This search aims to identify, among 10 crystals of two elements, one whose band gap equals 3.0 eV within 0.1 eV. The band gap of each candidate is computed individually with r2SCANh in VASP. The crystal structures had been relaxed with r2SCAN beforehand.

The candidates are listed below together with their mean atomic mass, which is known in advance.

```
candidate           mean atomic mass (u)
InSb (zinc blende)                 118.3
SiGe (zinc blende)                  50.4
Au2Ge (I4_1/amd)                   155.5
Si3N4 (P6_3/m)                      20.0
ZnS (R3m)                           48.7
Mg3As2 (P-3m1)                      44.6
ZnO (wurtzite)                      40.7
MgSe (zinc blende)                  51.6
CdS (zinc blende)                   72.2
SiGe (P-6m2)                        50.4
```

The choice of the next candidate is guided by earlier results for crystals of two elements, in which a higher mean atomic mass is mostly accompanied by a smaller band gap. For Mg3As2, the first candidate, the result is 1.8 eV. Since the value falls short of the target, the next candidate should have a lower mean atomic mass. The calculation for Si3N4, whose mean atomic mass is 20.0 u, gives 5.8 eV. The straight line defined by the two most recent results reaches the target at a mean atomic mass near 37.2 u. Accordingly, ZnO is calculated next, its mean atomic mass of 40.7 u being the closest among those left. The result is 2.1 eV. This concludes the search without a suitable crystal. The computed values, read together with the search rule, indicate that the wanted mean atomic mass lies between 20.0 u and 40.7 u. The list of untried candidates contains none in that range. The nearest result was 2.1 eV, found for ZnO.